Which of 12 crystals that contain arsenic has a band gap of 1.15 eV, within 0.07 eV? The band gap is calculated with PBE+D3(BJ) in PySCF 2.15.1, one candidate at a time. Before these calculations, the structures were relaxed with PBE, which is not the method used here. For all candidates the mean atomic mass is known in advance, as listed here.

<table>
<tr><th>candidate</th><th>structure</th><th>mean atomic mass (u)</th></tr>
<tr><td>Al5As4P</td><td>R3m</td><td>46.6</td></tr>
<tr><td>BAs</td><td>zinc blende</td><td>42.9</td></tr>
<tr><td>Al2AsP</td><td>P-4m2</td><td>40.0</td></tr>
<tr><td>Al6As5P</td><td>Cm</td><td>47.3</td></tr>
<tr><td>Al2GaAsP2</td><td>P3m1</td><td>43.4</td></tr>
<tr><td>Cu3AsS4</td><td>Pmn2_1</td><td>49.2</td></tr>
<tr><td>AlAs</td><td>wurtzite</td><td>51.0</td></tr>
<tr><td>InAs</td><td>zinc blende</td><td>94.9</td></tr>
<tr><td>AgHgAsS3</td><td>Cc</td><td>79.9</td></tr>
<tr><td>In2SbAs</td><td>Pmn2_1</td><td>106.6</td></tr>
<tr><td>Al5SbAs3P</td><td>Imm2</td><td>51.2</td></tr>
<tr><td>AlIn3As4</td><td>Pmm2</td><td>83.9</td></tr>
</table>

Previous calculations on crystals that contain arsenic show a tendency for the band gap to be smaller when the mean atomic mass is higher, and this informs the selection.

First, Al6As5P is calculated, giving 1.63 eV. The value lies above the target. The next candidate has a higher mean atomic mass: Al5SbAs3P, at 51.2 u, which gives 1.14 eV. With the target at 1.15 eV, this result is close enough, and the search concludes with this crystal.